### Finding the biaxial strain in the plane normal to [001] that gives InAs (zinc blende) a chosen energy above the undeformed crystal

Using r2SCAN in the unnamed plane-wave code, we look for the biaxial strain in the plane normal to [001] that gives InAs (zinc blende) an energy above the undeformed crystal of 3.2 meV/atom, within 0.4 meV/atom. Only a discrete set of settings can be examined here, namely -2.5, -2, -1.5, -1 and −0.5 %.

We begin at −2 % and obtain 5.8 meV/atom. The value so far is too high. Since the energy rises as the crystal is deformed further, the next setting lies on the side that corrects this, and it is −1 %. It gives 1.4 meV/atom. Between the results at −2 % and −1 % lies the target, so we calculate next at −1.5 %, which lies between them, and find 3.2 meV/atom. So −1.5 % is the setting we sought: it gives 3.2 meV/atom, close enough to 3.2 meV/atom.

Taken together, the runs just described form the sequence shown in the table below.

| strain (%) | energy above the undeformed crystal (meV/atom) |
|---|---|
| −2 | 5.8 |
| −1 | 1.4 |
| −1.5 | 3.2 |